This entry records a search for the biaxial strain in the (110) plane at which MgZnTe2 (P-4m2) has a band gap of 1.44 eV, to within 0.01 eV. All runs use PBE in Quantum ESPRESSO. No settings other than 0, +0.8, +1.6 and +2.4 % could be computed in this series.

The series began at 0 %, with a result of 1.49 eV.

Because the first run was made at the extreme setting and its result was too high, the search can proceed in one direction only. The run at +0.8 % followed and gave 1.44 eV.

This meets the target of 1.44 eV: at +0.8 %, the result is 1.44 eV. The search took two runs.